Which of 10 point defects in crystals that contain nitrogen comes to a change in volume per atom of 3.9 %, within 0.2 %, was determined through successive optB88-vdW calculations in CP2K, one candidate per run.

Earlier calculations give the distance to the site's neighbours for each candidate, as shown below.

\begin{tabular}{lrrr}
\hline
candidate & crystal structure & defect & mean distance to neighbours (Å) \\
\hline
Mg2MoN2Cl & P-6m2 & W-doped, cell of 24 atoms & 2.2019 \\
TaVWN3 & P-6 & 16.7\% Nb & 2.1602 \\
Ca2N & R-3m & 25\% C & 2.4842 \\
Ti2NbCN2 & Imm2 & 10\% P & 2.3682 \\
ScN & rock salt & 12.5\% Hf & 2.2247 \\
YSc2In2N5 & R3m & 16.7\% Zr & 2.2738 \\
ScAlN2 & R-3m & 12.5\% Si & 2.4453 \\
Zr3Hf2N5 & R-3m & 20\% O & 2.3371 \\
BSbN2 & P3m1 & C-doped, cell of 32 atoms & 1.7138 \\
ZrHf2CN2 & I4mm & 25\% Ti & 2.2583 \\
\hline
\end{tabular}

In earlier results for point defects in crystals that contain nitrogen, the distance to the site's neighbours and the change in volume per atom mostly rise together, and this relation guided which candidate came next. Starting with Zr3Hf2N5 with 20% O, the calculation gives a change in volume per atom of 0.1 %. This is too low, so a crystal with a larger distance to the site's neighbours is taken next: Ca2N with 25% C, with a distance to the site's neighbours of 2.4842 Å. It gives 4.0 %. This crystal is therefore the one that was sought, and the search ended there.